The aim is to find, among 12 crystals of space group Cm, a crystal whose mean nearest-neighbour distance is 2.6530 Å within 0.0300 Å. We calculate one candidate after another, using r2SCAN in VASP 6.6.1.

For every candidate we already know the mean atomic mass, given in the following table.

| candidate | mean atomic mass (u) |
|---|---|
| Ti5NbC3N3 | 34.19 |
| AlGa2InO6 | 37.72 |
| BaSrHN | 59.99 |
| KNa3Ag8S6 | 64.63 |
| Ge4SnTe5 | 104.72 |
| YSc4InN6 | 38.97 |
| Hf2TiGeO8 | 50.46 |
| CuAgGeS3 | 56.70 |
| YScGa4N6 | 41.40 |
| MgCd4HgSe6 | 95.70 |
| Zr3Hf3S2N6O | 64.89 |
| Li2SnTe3 | 85.90 |

Within crystals of space group Cm, earlier results show the mean atomic masses and mean nearest-neighbour distances mostly rising together, with a higher mean atomic mass usually meaning a larger mean nearest-neighbour distance. This is what guides our choice. Our first choice is YSc4InN6. Its mean nearest-neighbour distance is 2.2313 Å. The value is too low. KNa3Ag8S6 has a higher mean atomic mass, namely 64.63 u, so it comes next, giving 2.6112 Å. From the last two results, a straight line reaches the target at a mean atomic mass of about 67.45 u. We take Zr3Hf3S2N6O (64.89 u), the nearest remaining candidate, and get 2.1783 Å. The rule of thumb fails for Zr3Hf3S2N6O, whose result lies further from the target. So the mean atomic mass is not all that counts. We continue. To bring the result up, we choose MgCd4HgSe6, whose mean atomic mass is higher at 95.70 u. The calculation gives 2.6309 Å. This crystal meets the target of 2.6530 Å within the tolerance, which ends the search after four runs.